**Finding the biaxial strain in the (001) plane that gives NbAlO4 (Cmmm) the wanted density**

Task: find the biaxial strain in the (001) plane at which the density of NbAlO4 (Cmmm) reaches 4.61 g/cm³, within 0.01 g/cm³. Calculations use PET-OMat-S in UPET 0.3.1. Runs are possible at -1, 0, +1 and +2 % only.

The first run is at 0 %. It gives 4.75 g/cm³. Current result: too high. From physics, stretching a crystal usually lowers its density. So the search moves to +2 %. Result: 4.61 g/cm³. This falls within the tolerance, and the search is done.